The goal is a crystal with an effective hole mass of 0.422 mₑ, within 0.030 mₑ. The candidates are 12 crystals that contain zinc. We compute them one after another with LDA in VASP.

The table gives the band gap of the candidates, taken from earlier calculations.

```
candidate    structure  band gap (eV)
Mg3ZnS4           P3m1          2.649
CaZnSeS           P3m1          1.760
MgZn3C4N8         R-3m          1.836
ZnSiN2             R3m          0.894
Mg3ZnO4           P3m1          2.176
Zn5Se2S3           R3m          1.453
MgZn2CdO4           Pm          0.712
Mg3ZnSe4          P3m1          1.869
ZnCdHgS3          Imm2          0.565
Mg3Zn4CdS8          Pm          2.052
Mg5ZnO6          P-3m1          3.734
MgZn3Cd2Se6       P31m          1.001
```

In earlier results for crystals that contain zinc, a larger band gap usually accompanies a larger effective hole mass. Candidates are chosen with this in mind.

The first candidate is MgZn3C4N8. Its effective hole mass comes out as 0.720 mₑ.

This exceeds the target. The next candidate has a smaller band gap. We choose MgZn3Cd2Se6, with 1.001 eV, which yields 0.259 mₑ.

A linear estimate from the last two results suggests a band gap near 1.296 eV. The closest remaining candidate is Zn5Se2S3, with 1.453 eV. Its result is 0.343 mₑ.

This falls short of the target. The next candidate has a larger band gap. We choose CaZnSeS, with 1.760 eV, which yields 0.448 mₑ.

The target, 0.422 mₑ, is thus met by this crystal. In total the search took four runs.